The task is to find, among 10 crystals of space group Pmm2, a crystal with a density of 8.7 g/cm³, within 0.3 g/cm³. Candidates are calculated one at a time with rev-vdW-DF2 in Quantum ESPRESSO. For every candidate, the mean atomic mass is known in advance, as listed here.

```
candidate,mean atomic mass (u)
AlB7P8,21.9
WMo3Te8,124.4
Si4GeC3,27.6
GeSn4C3,72.9
ReW2MoSe8,106.8
Ga2B2PN3,29.3
WMo3Se8,92.0
WMo3S8,60.7
Pt3MoTe2Se6,117.5
B2PN,16.7
```

Earlier results for crystals of space group Pmm2 show that a higher mean atomic mass mostly comes with a higher density. This trend guides the choice of candidates. For Si4GeC3, the first candidate, the density comes out as 3.3 g/cm³. This is below the target, so the next candidate has a higher mean atomic mass: Pt3MoTe2Se6, with a mean atomic mass of 117.5 u. It gives 8.9 g/cm³. The search ends here, since this crystal meets the target within the tolerance.